Calculations with PBE in VASP were made one candidate at a time to find which of 9 crystals that contain nitrogen had a band gap of 1.515 eV, with a tolerance of 0.060 eV. Values of the mean nearest-neighbour distance, known for each candidate from earlier work, are given in the table below.

```
candidate,structure,mean nearest-neighbour distance (Å)
InAlN2,Pmc2_1,1.9728
Ga4Sb3N,Amm2,2.3373
GdInN2,R-3m,2.4199
Ge2SiN4,Imma,1.9125
Si2PbN4,I-42d,1.8128
Ti2V2AlN3,P6_3mc,2.1351
Sc5AlIn2N8,P3m1,2.0827
TiSnN2,R-3m,2.2342
TaNb4N5,I4/mmm,2.1862
```

Previous results had indicated that, among crystals that contain nitrogen, a larger mean nearest-neighbour distance usually meant a smaller band gap, and candidates were chosen with this in view. The search began with Ge2SiN4, which gave 2.321 eV. Too high a value led to Sc5AlIn2N8, whose mean nearest-neighbour distance of 2.0827 Å was larger. The calculation gave 1.501 eV. The crystal examined last was accordingly the one being looked for.